The question is at which biaxial strain in the (001) plane the band gap of PbS (rock salt) reaches 1.421 eV, within 0.010 eV, and GLLB-SC calculations in GPAW are used to find it. Before these calculations, all structures had been relaxed with r2SCAN. Only 0, +1.2, +2.4 and +3.6 % are available as settings for the runs.

Starting at 0 %, the calculation yields 1.155 eV. The first run used the setting at the very end of the range, and its result was too low, so the search continued with the settings on the only side left, beginning with +2.4 %. It gave 1.351 eV.

Following a linear estimate based on the last two runs, the target lies near +3.3 %. The nearest available choice, +3.6 %, gives 1.421 eV. That falls within the tolerance, so no further runs are needed.

All of the runs mentioned so far are collected below, in the order in which they were made.

```
strain (%),band gap (eV)
0,1.155
2.4,1.351
3.6,1.421
```